# A target band gap among crystals that contain gallium

The search asks which of 11 crystals that contain gallium has a band gap of 2.17 eV, within 0.08 eV. The band gap is calculated with PBEsol+D3(BJ) in GPAW 26.7.0, one candidate at a time. The crystal structures used here had already been relaxed with r2SCAN before these calculations were run.

Each candidate's mean atomic mass was already known, and these values are collected below.

| candidate | structure | mean atomic mass (u) |
|---|---|---|
| Al4GaP5 | I-4 | 33 |
| Al2Ga2InP5 | Cm | 46 |
| ZnGa2In2CuO8 | Pm | 45 |
| Ga6As5P | Cm | 69 |
| AlGa4P4N | Cm | 44 |
| GaAlN2 | I-42d | 31 |
| Zn3Ga3SbAs2S3 | Cm | 64 |
| AlGaIn2As4 | P-42m | 78 |
| GaCuHg2S4 | I-4 | 83 |
| Al4GaSb5 | Imm2 | 79 |
| Ga3Sb2As | I-4m2 | 88 |

In earlier results for crystals that contain gallium, a smaller band gap mostly appears together with a higher mean atomic mass, and the search used this relation to decide which candidates to calculate.

Calculating GaCuHg2S4 first yields a band gap of 0.00 eV. Being below the target, this calls for a lower mean atomic mass. The next candidate is therefore GaAlN2, whose mean atomic mass of 31 u leads to 2.95 eV. According to a linear estimate based on the last two results, a mean atomic mass of about 45 u should meet the target. Of the remaining candidates, ZnGa2In2CuO8 lies closest at 45 u, and the calculation returns 0.00 eV. From a straight line through the previous two points, the target should correspond to a mean atomic mass of about 35 u. The candidate nearest to this is Al4GaP5, with 33 u, which gives 1.47 eV. For this search, the expected mean atomic mass lay between 31 u and 33 u, as indicated by the results so far and by the rule used to choose candidates. Since no untried candidate has a mean atomic mass in that window, the search was ended there. The closest value came from Al4GaP5, at 1.47 eV.